Among 9 crystals of space group Cmme, a density of states near the Fermi level of 0.47 states/eV per atom (tolerance 0.01 states/eV per atom) is sought. Each candidate is calculated in turn with r2SCAN using GPAW 26.7.0. Previously calculated mean nearest-neighbour distance for each candidate:

```
candidate  mean nearest-neighbour distance (Å)
AgMo                                     2.687
W2Mo                                     2.734
TaW                                      2.740
NbW                                      2.748
TiMo                                     2.671
Al2CuRu                                  2.543
WMo                                      2.735
InAuO                                    2.142
NbMo                                     2.729
```

The choice follows a trend seen in earlier results for crystals of space group Cmme: where the mean nearest-neighbour distance is larger, the density of states near the Fermi level is mostly higher.

First calculated: AgMo, at 0.55 states/eV per atom.

Since the value is above the target, a candidate with a smaller mean nearest-neighbour distance follows: TiMo, at 2.671 Å. Result: 1.31 states/eV per atom.

With TiMo, the result went the wrong way, so the mean nearest-neighbour distance is not all that counts. The search goes on from here. Since the value is above the target, a candidate with a smaller mean nearest-neighbour distance follows: InAuO, at 2.142 Å. Result: 0.07 states/eV per atom.

Since the value is below the target, a candidate with a larger mean nearest-neighbour distance follows: Al2CuRu, at 2.543 Å. Result: 0.46 states/eV per atom.

This crystal meets the criterion, so no further candidates are checked.